Which strain along [1-100] under uniaxial stress gives Ta5W2C7 (R-3m) a mean nearest-neighbour distance of 2.199 Å, within 0.002 Å? Runs with PBE in the unnamed plane-wave code are carried out until this is settled. The setup permits calculations at -2, -1, 0, +1 and +2 %, and no other values can be chosen.

The first run, at 0 %, gives 2.213 Å. The value obtained so far is too high. Since stretching a crystal usually moves its atoms apart, the next run uses −1 %, which gives 2.204 Å. According to a straight line through the last two points, the target lies at roughly −1.6 %. At −2 %, the nearest available setting, the value is 2.196 Å. No available setting meets the tolerance. The target of 2.199 Å falls between the results for the neighbouring settings −2 % and −1 %, and the closest result is that of −2 %, namely 2.196 Å. Linear interpolation between the two places the target at about −1.6 %.